This section finds the biaxial strain in the (001) plane at which CoNi3Si8 (Cmmm) has a density of 4.946 g/cm³, within 0.005 g/cm³. The runs use WC in SIESTA. Values can be obtained at -0.5, 0, +0.5 and +1 %, but not in between.

The first run, at 0 %, gives 4.917 g/cm³. So far the value is too low. It is known that stretching a crystal usually lowers its density. The search therefore moves to −0.5 %, which gives 4.948 g/cm³. With this, the target is reached. Two runs were needed in total.